The share of Sc replaced by In at which ScN (rock salt) reaches a given Young's modulus

The question here is what share of Sc replaced by In brings the Young's modulus of ScN (rock salt) to 279 GPa, within 4 GPa. Runs with r2SCAN in the unnamed code are used to find it. Within this data set, results can only be looked up at 0, 25, 50, 75 and 100 %.

At 0 %, the first calculation gives 402 GPa. The first run used a setting at one end of the available range, and its value came out too high. Only settings on one side of it remain, so the next run uses 25 %. It gives 351 GPa. Following a straight line through the two most recent runs, the target would be met at roughly 60 %. At 50 %, the nearest setting, the result is 313 GPa. The last two runs define a straight line that meets the target at about 72 %. The nearest setting available is 75 %, where the calculation gives 287 GPa. The direction was right, but the step was too short. The next run, at 100 %, gives 276 GPa. Since this falls within the tolerance, the search is complete.